To find a crystal among 10 crystals that contain tin whose formation energy equals −0.32 eV/atom within 0.03 eV/atom, we calculated the formation energy candidate by candidate using PET-OMAD-S in UPET 0.3.1. The following table gives, for each candidate, the mean nearest-neighbour distance known from earlier calculations.

| candidate | structure | mean nearest-neighbour distance (Å) |
|---|---|---|
| Pt3Sn7 | Im-3m | 2.81 |
| Si2Ge9Sn | Cm | 2.44 |
| Si6SnPb | R3m | 2.44 |
| ZnCd3Sn2Se5S | P3m1 | 2.62 |
| CdSnBiAs | R3m | 2.69 |
| Li5Sn2 | R-3m | 2.75 |
| Ge4Sn | C2/m | 2.49 |
| Li2Sn5 | P4/mbm | 3.01 |
| ZnPtSn2 | P-3m1 | 2.65 |
| GeSn4C3 | P-4m2 | 2.25 |

For crystals that contain tin, a larger mean nearest-neighbour distance has mostly been found alongside a lower formation energy in earlier results, which informed the order in which candidates were examined.

1. We began with CdSnBiAs, for which the calculation yields 0.01 eV/atom.
2. The value exceeds the target, and we therefore selected Pt3Sn7, whose mean nearest-neighbour distance of 2.81 Å is larger. Its calculation gives −0.34 eV/atom.

This crystal is therefore the one sought, and the search ended after two runs.